Using r2SCAN in VASP 6.6.1, we calculate the maximum atomic spin moment of 9 crystals with the Heusler structure that contain iron one at a time until one reaches 2.77 μB, within 0.05 μB.

Earlier calculations give the volume per atom of each candidate, as listed in the following table.

| candidate | volume per atom (Å³) |
|---|---|
| AlFeCo2 | 11.31 |
| FeCoPt2 | 13.98 |
| TiAlFe2 | 12.15 |
| FePd2Pt | 14.77 |
| GaFeCo2 | 11.38 |
| Zn2FeSi | 13.52 |
| FeRu2Bi | 15.82 |
| FeCo2Pb | 14.04 |
| MnAlFe2 | 12.41 |

The choice of candidates is guided by earlier results for crystals with the Heusler structure that contain iron, in which a larger volume per atom usually came with a larger maximum atomic spin moment.

1. The first candidate is FeCoPt2, and its maximum atomic spin moment comes out as 3.34 μB.
2. As the value is too high, the next candidate should have a smaller volume per atom. For MnAlFe2, with 12.41 Å³, the calculation gives 2.74 μB.

This crystal is therefore the one being looked for, and the search stops.